The question is which of 12 crystals of space group P4/mmm has a volume per atom of 16.237 Å³, to within 0.300 Å³. Candidates are calculated one after the other with MACE-MPA-0 in MACE.

For each candidate the mean atomic mass is known in advance, as listed below.

\begin{tabular}{lr}
\hline
candidate & mean atomic mass (u) \\
\hline
Lu2NiSiS6 & 62.9 \\
Sr3Hf2TiO9 & 54.1 \\
ScZrN2 & 41.0 \\
Ca2TaInO6 & 47.2 \\
Co7Cu & 59.5 \\
Ti2CoCu & 54.6 \\
ZnSn3O4 & 60.7 \\
Al2CuIr & 77.4 \\
Zn2AgAu & 108.9 \\
ZnPt5As & 159.4 \\
LiBi & 108.0 \\
GaNi3Hg2 & 107.8 \\
\hline
\end{tabular}

In crystals of space group P4/mmm, the volume per atom has mostly increased with the mean atomic mass in earlier results. The search relies on this tendency when choosing candidates. For the first candidate, Sr3Hf2TiO9, the volume per atom is 13.593 Å³. Too low a value calls for a higher mean atomic mass. The candidate Al2CuIr, with 77.4 u, is calculated next and gives 13.382 Å³. The result for Al2CuIr moved away from the target, against the rule of thumb. The mean atomic mass is therefore not all that counts. The search goes on. Since the result is too low, a candidate with a higher mean atomic mass is chosen. GaNi3Hg2 has a mean atomic mass of 107.8 u and gives 14.697 Å³. The target lies above this value. The next crystal should have a higher mean atomic mass, and Zn2AgAu, at 108.9 u, is chosen. Its result is 16.080 Å³. This is the crystal that was looked for. No further candidate needs to be examined.